Let us find the pressure at which Al7GaP4N4 (Pm) reaches a lattice parameter b of 3.477 Å, to within 0.004 Å. We try settings one at a time, calculating each with UPET at the PET-OMat-S level. Only the settings 0, 2, 4 and 6 GPa are open to us, so we work with these.

The first run, at 0 GPa, gives 3.488 Å. So far the result is too high. Here it helps that pressure usually shortens the lattice parameters. Following that, we move to 2 GPa, which gives 3.468 Å. Neither 0 GPa nor 2 GPa gives a result within the tolerance, although the target of 3.477 Å lies between them and they are neighbouring settings. The nearer one is 2 GPa, at 3.468 Å. If we join the two results with a straight line, the target is reached at about 1.1 GPa.